## Which biaxial strain in the (111) plane gives YZn (CsCl type) the strain normal to the plane we want

Here's the question. At what biaxial strain in the (111) plane does the strain normal to the plane of YZn (CsCl type) reach 1.2 %, within 0.1 %? We answer it with PBEsol calculations in VASP 6.6.1. The choices are -2, -1, +1 and +2 %. Those are the only settings we can run.

We start at +1 %. That gives -0.5 %. So far the value is too low. We know that a crystal that is stretched in a plane usually gets thinner across it. So the next setting is -1 %. It gives 0.6 %. Draw a straight line through the last two runs. It hits the target at about -2.1 %. The nearest setting we can use is -2 %. There we get 1.2 %. This one is within the tolerance. So we are finished. It took three runs.